We search among 12 crystals of space group P4_2/mmc for one with a formation energy of -0.50 eV/atom within 0.10 eV/atom, computing one candidate at a time with MACE-MPA-0 in MACE 0.3.16. The following table gives the mean nearest-neighbour distance of the candidates, as obtained in earlier calculations.

\begin{tabular}{lr}
\hline
candidate & mean nearest-neighbour distance (Å) \\
\hline
PtS & 2.3393 \\
KSrZrNbO6 & 2.2050 \\
BaSrHfNbO6 & 2.2357 \\
W3Mo & 2.5965 \\
MnPtAs & 2.6242 \\
RbKSeBr6 & 2.8785 \\
CuO & 1.9591 \\
CuSe & 2.4195 \\
LaNbAlPbO6 & 2.1130 \\
ReW3 & 2.5871 \\
BaSrHfPbO6 & 2.2686 \\
MnPtGe & 2.6163 \\
\hline
\end{tabular}

Earlier results for crystals of space group P4_2/mmc show that those with a larger mean nearest-neighbour distance mostly have a higher formation energy. This guides the choice of the next candidate.

The search opens with KSrZrNbO6. Its formation energy is -2.99 eV/atom. The result lies below the target. We move to a larger mean nearest-neighbour distance and choose MnPtAs (2.6242 Å), which yields -0.22 eV/atom. The last two results define a line that meets the target at a mean nearest-neighbour distance of roughly 2.5818 Å. We choose ReW3, with 2.5871 Å, and get 0.16 eV/atom. Against the rule of thumb, ReW3 takes us further from the target, so the mean nearest-neighbour distance alone does not decide. The search goes on. To lower the result, we pick CuSe, whose mean nearest-neighbour distance is smaller at 2.4195 Å. The calculation gives -0.08 eV/atom. To lower the result, we pick BaSrHfPbO6, whose mean nearest-neighbour distance is smaller at 2.2686 Å. The calculation gives -2.66 eV/atom. From a linear estimate through the last two points, the target lies at a mean nearest-neighbour distance of about 2.3949 Å. PtS, at 2.3393 Å, comes closest and returns -0.43 eV/atom. This crystal matches the target of -0.50 eV/atom, and the search stops after six runs.